Finding a crystal with a given formation energy among crystals that contain aluminium

Here is a search problem. Which of these 15 crystals that contain aluminium has a formation energy of -1.61 eV/atom to within 0.10 eV/atom? We answer it with VASP at the r2SCAN level, one candidate after another.

Earlier calculations give the mean nearest-neighbour distance for each candidate, as listed here.

| candidate | structure | mean nearest-neighbour distance (Å) |
|---|---|---|
| ScAl4InN6 | C2/m | 2.03 |
| AlRuBi2O6 | R-3 | 2.02 |
| Al6SbAs5 | P3m1 | 2.47 |
| Al4NiCuRhRu | Pm | 2.53 |
| LaAl2SbO6 | P4/mmm | 2.02 |
| Al5Ni4 | I4/mmm | 2.49 |
| Al8Co3Ni | Pm-3m | 2.43 |
| Sr2NbAlO6 | Fm-3m | 2.09 |
| Cr5AlSi4 | P4/mmm | 2.50 |
| Al7Sb2P5 | R3m | 2.41 |
| ScAlN2 | Pmm2 | 2.09 |
| Al4SbAs3 | P-43m | 2.50 |
| YAl5N6 | P2/m | 2.03 |
| Al6CuRh | P-6m2 | 2.48 |
| LuYAl4C4 | P4/m | 2.08 |

To choose the next candidate, we use a trend from earlier results for crystals that contain aluminium: where the mean nearest-neighbour distance is larger, the formation energy is mostly higher too. First up is ScAl4InN6, with a result of -1.21 eV/atom. Too high a result points to a smaller mean nearest-neighbour distance, and AlRuBi2O6, at 2.02 Å, is calculated next, yielding -1.67 eV/atom. The result is close enough, so the search can stop here with this crystal.